I wanted to find the biaxial strain in the (0001) plane at which SiGe3Pb2 (P3m1) had a volume per atom of 30.20 Å³, to within 0.08 Å³, and ran PBE calculations in SIESTA to find it. Only the settings 0, +1, +2 and +3 % were available for runs, so I could not check anything in between.

My first run was at 0 %. It gave 30.03 Å³. With the result too low, I used the fact that stretching a crystal usually gives it more volume to pick the side of the next step. +1 % gave 30.45 Å³. In the end there was no suitable setting. The target of 30.20 Å³ fell between the results of 0 % and +1 %, adjacent settings whose values both lay outside the tolerance. The nearer one was 0 %, with 30.03 Å³, and a linear estimate placed the target near +0.4 %.